Our goal: tune the shear strain between [110] and [001] until the mean nearest-neighbour distance of CaF2 (fluorite) comes to 2.337 Å, to within 0.001 Å. Each run is an AM05 calculation done in SIESTA 5.4.2. The list of possible settings is short: 0, +1.12, +2.25 and +3.38 %. Nothing outside that list can be run.

The first run is at 0 %, and it gives 2.364 Å. Since the first run sat at one end of the range and its value was already too high, there is only one direction left to go. So we move to +2.25 %, which gives 2.346 Å. A straight line through the two most recent points crosses the target at about +3.4 %. Running at the nearest setting, +3.38 %, gives 2.337 Å. That is within the tolerance, and the search stops after three runs.